We seek, among 11 tantalum-doped crystals, a crystal whose maximum gap near the Fermi level is 3.859 eV to within 0.100 eV. Each candidate is calculated in turn using PBE in VASP.

Earlier calculations give the following values of change in volume per atom for the candidates.

```
candidate  crystal structure                      defect  change in volume (%)
ZrHf3O8                I-42m  Ta-doped, cell of 48 atoms                -0.076
Li2TiWO6                  R3  Ta-doped, cell of 40 atoms                 0.790
ZrGeO4                Pmn2_1  Ta-doped, cell of 24 atoms                 0.407
ZnSnO3                   R3c  Ta-doped, cell of 40 atoms                 0.930
Hf2TiVO8                  Pm  Ta-doped, cell of 24 atoms                 0.234
Zr3HfO8                 Amm2  Ta-doped, cell of 24 atoms                -0.707
ZrHfTi2O8               Imm2  Ta-doped, cell of 36 atoms                 1.255
BaSn2PbO6              I-42m  Ta-doped, cell of 30 atoms                 1.566
KLiNb2O6                  R3  Ta-doped, cell of 30 atoms                 0.122
CsLiTeO4                 I-4  Ta-doped, cell of 28 atoms                 1.182
Sr2TiPbO6               P4mm  Ta-doped, cell of 40 atoms                 1.351
```

For tantalum-doped crystals, earlier results indicate that the maximum gap near the Fermi level is mostly smaller where the change in volume per atom is larger. The choice of candidates follows this trend. Start with Ta-doped Sr2TiPbO6. The result is 0.369 eV. The result is below target, so a smaller change in volume per atom is called for. Ta-doped Zr3HfO8 has -0.707 % and comes out at 3.820 eV. The condition is satisfied, and the search is complete after two runs.